At which biaxial strain in the (110) plane does the maximum zone-centre phonon frequency without LO shift of WO3 (P4/nmm) reach 1135.79 cm⁻¹, within 8.00 cm⁻¹? This was determined with PBEsol calculations in SIESTA. Only the settings -4.5, -3, -1.5 and 0 % were accessible in the calculations.

The first run, at 0 %, gives 1044.38 cm⁻¹. The first run was made at one end of the available range, and its result was too low. Only settings on one side of it therefore remain, and the next run uses -3 %, which gives 1138.74 cm⁻¹. That is close enough to 1135.79 cm⁻¹, and the search concludes after two runs.